We want to find the pressure at which the mean nearest-neighbour distance of Ge2CO6 (C222) reaches 1.5440 Å, within 0.0008 Å. We answer this with calculations using PBE in CP2K. The runs are limited to 0, 2.5, 5 and 7.5 GPa.

At 5 GPa, the first run gives 1.5490 Å. The value so far is too high. We know that pressure usually brings the atoms closer together. So the next run used 7.5 GPa. It gave 1.5439 Å. This result is within the tolerance. The search took two runs in total. By interpolation between the runs, the exact target of 1.5440 Å lies at about 7.45 GPa.